The question is which of 10 crystals that contain sulfur has a band gap of 0.939 eV, within 0.090 eV. I calculated candidates one at a time using TPSS in VASP 6.6.1.

For each candidate, the mean nearest-neighbour distance from earlier calculations is as follows.

| candidate | structure | mean nearest-neighbour distance (Å) |
|---|---|---|
| CsIrS2 | R-3m | 2.62 |
| InPS4 | I-4 | 2.13 |
| Cd2SeS | P3m1 | 2.60 |
| GeS | rock salt | 2.72 |
| GeSnS2 | Cm | 2.63 |
| In2S3 | Cc | 2.48 |
| Mg3CdSe2S2 | Pm | 2.52 |
| PbSeS | Ima2 | 2.53 |
| Sc2GaInS6 | P-6m2 | 2.51 |
| Ga2TeS2 | I4_1md | 2.36 |

Earlier results for crystals that contain sulfur show that those with a larger mean nearest-neighbour distance mostly have a smaller band gap. I used this to guide the choice.

I started with GeS, which gives 0.000 eV. Since the result is below the target, I picked Cd2SeS, with a smaller mean nearest-neighbour distance of 2.60 Å. Its result is 0.901 eV. That matches the target of 0.939 eV within the tolerance, so this crystal is the one, found after two runs.